Which of these 8 crystals that contain gallium comes to a formation energy of −1.636 eV/atom within 0.060 eV/atom? Candidates are taken one at a time, with PBE+U calculations in VASP.

Known values of mean atomic mass for all candidates:

| candidate | structure | mean atomic mass (u) |
|---|---|---|
| Gd2Al5Ga | Cmcm | 64.9 |
| Li2MnGaO4 | C2 | 25.3 |
| Eu2Ga5Cu3 | P-4m2 | 84.3 |
| EuGa8Cu4 | Fmmm | 74.1 |
| NdGd2Ga10Rh | Pmmm | 89.9 |
| Ga2Ni2Sb2O9 | Pbam | 43.0 |
| Gd2Al7Ga3 | P6_322 | 59.4 |
| K2Mn3GaO8 | C2/m | 31.5 |

For crystals that contain gallium, earlier data show a higher formation energy mostly accompanying a higher mean atomic mass. That trend informs which candidate comes next. We begin with Gd2Al7Ga3. Its formation energy is calculated as −0.251 eV/atom. As the result is above the target, the next candidate should have a lower mean atomic mass. Li2MnGaO4, at 25.3 u, comes out at −2.223 eV/atom. The last two results, joined by a straight line, point to a mean atomic mass of about 35.5 u. Running K2Mn3GaO8 (31.5 u), the nearest remaining, gives −1.835 eV/atom. Since that is too low, Ga2Ni2Sb2O9 is run next for its higher mean atomic mass (43.0 u). It gives −1.650 eV/atom. That is the one. Four runs in all.